Using LDA in SIESTA 5.4.2, we calculate the formation energy of 14 crystals that contain magnesium one after the other until one reaches -2.955 eV/atom within 0.070 eV/atom.

The following table gives, for every candidate, the mean nearest-neighbour distance known from earlier calculations.

| candidate | structure | mean nearest-neighbour distance (Å) |
|---|---|---|
| MgAuP | P-62m | 2.571 |
| Mg5SeS4 | R3m | 2.452 |
| MgTiGaIr | F-43m | 2.657 |
| MgHgTe10 | C2/m | 2.852 |
| MgZnAsI | P3m1 | 2.486 |
| MgPbI2O2 | Pmm2 | 2.414 |
| Mg3Se2S | Imm2 | 2.484 |
| MgCd4Te2S3 | I4mm | 2.627 |
| MgZnAu6 | P4/mmm | 2.820 |
| Mg2SiGeAs4 | I-4 | 2.428 |
| MgPd | CsCl type | 2.694 |
| MgBe3O4 | Pm | 1.657 |
| Ca2MgSe3 | P-3m1 | 2.817 |
| MgCdSn2O6 | R3 | 2.062 |

Earlier calculations on crystals that contain magnesium reveal a trend: the crystals with a larger mean nearest-neighbour distance mostly show a higher formation energy as well. The search follows this trend.

The search starts with Mg3Se2S. Its formation energy is -1.348 eV/atom.

This result is too high, so we turn to a crystal with a smaller mean nearest-neighbour distance: MgCdSn2O6, whose mean nearest-neighbour distance is 2.062 Å. It gives -2.089 eV/atom.

Since the result exceeds the target, the next candidate has a smaller mean nearest-neighbour distance. We take MgBe3O4 (1.657 Å) and find -2.937 eV/atom.

The result meets the target of -2.955 eV/atom, so this crystal is the one sought.